We look for the pressure that brings the minimum direct gap of SiAsCl (Ima2) to 1.282 eV (tolerance 0.010 eV), calculating with r2SCAN+D3(BJ) in GPAW 26.7.0. The structures come from an earlier relaxation with PBE+D3(BJ). The available settings are 0, 0.5, 1 and 1.5 GPa, and no others.

The first run, at 0 GPa, gives 1.371 eV.

We started at the end of the range, and the result came out too high. That leaves settings on one side only. Next is 1 GPa, which gives 1.199 eV.

A linear estimate from the last two points puts the target near 0.52 GPa. We run the closest available setting, 0.5 GPa, and get 1.281 eV.

Good enough. The search is finished.